Finding a crystal with a target shear modulus among crystals that contain selenium

The aim is to find, among 12 crystals that contain selenium, one with a shear modulus of 11.78 GPa to within 1.00 GPa. Each candidate is calculated in turn with MACE-MPA-0+D3(BJ) in MACE.

Below is the formation energy of each candidate, as obtained in earlier calculations.

\begin{tabular}{lr}
\hline
candidate & formation energy (eV/atom) \\
\hline
Hg8Te6SeS (Pmm2) & -0.11 \\
MnCdSe2 (Cm) & -0.51 \\
In4SeS3 (P-6m2) & -0.58 \\
W2Mo2SeS7 (Pm) & -0.93 \\
HfSe2 (CdI2 type) & -1.38 \\
GeSn3Se3S5 (Pm) & -0.42 \\
ZnBe3Se3S (R3m) & -0.80 \\
In2SeS (P-1) & -0.55 \\
Bi4Te4SeS (C2/m) & -0.34 \\
Mg2TeSe (R-3m) & -1.05 \\
W2TeSe2S (Cm) & -0.53 \\
ZrHf4Se10 (C2/m) & -1.37 \\
\hline
\end{tabular}

For crystals that contain selenium, earlier results link a higher formation energy to a lower shear modulus in most cases. Candidates are picked with this in mind. First, ZnBe3Se3S: the result is 44.59 GPa. The result exceeds the target. We move to a higher formation energy and take Hg8Te6SeS (-0.11 eV/atom), which yields 11.79 GPa. The result is close enough to 11.78 GPa, and this crystal completes the search.